# Finding the share of Hf replaced by Zr at which HfB2 (P6/mmm) reaches a target shear modulus

For HfB2 (P6/mmm), the share of Hf replaced by Zr is sought at which the shear modulus comes to 244.7 GPa, with a tolerance of 0.6 GPa. Each run is a PBEsol calculation in VASP. Calculations are available only at 0, 33.3, 66.7 and 100 %.

At 100 %, the starting point, the value is 240.6 GPa.

A value that is too low at the extreme setting of the range leaves only one direction open. The search continued with 33.3 % and obtained 249.3 GPa.

From a linear estimate through the last two points, the target lies at about 69 %. The next run therefore uses 66.7 % and gives 244.9 GPa.

With this result inside the tolerance, the search is complete.